**Finding the biaxial strain in the (001) plane that gives HfSiSnO6 (P2) a target minimum direct gap**

Which biaxial strain in the (001) plane brings the minimum direct gap of HfSiSnO6 (P2) to 5.134 eV, within 0.009 eV? Calculations with HSE06@PBE in GPAW can answer this. These values refer to structures relaxed beforehand with PBE. The available settings are limited to -2, -1, 0, +1 and +2 %, so the answer has to be taken from among these.

At +1 %, the calculation gives 5.052 eV. This falls short of the target. To find out which direction raises it, a second run at 0 % was made, giving 5.116 eV. Since the previous step helped but did not suffice, -2 % was tried next and gave 5.190 eV. The next setting, -1 %, lies between -2 % and 0 %, whose results bracket the target. It gave 5.162 eV. The target of 5.134 eV falls between the results obtained at the neighbouring settings -1 % and 0 %. Neither is within the tolerance, so no setting is found. The closest result is the one for 0 %, namely 5.116 eV. A linear estimate between the two points gives about -0.4 %.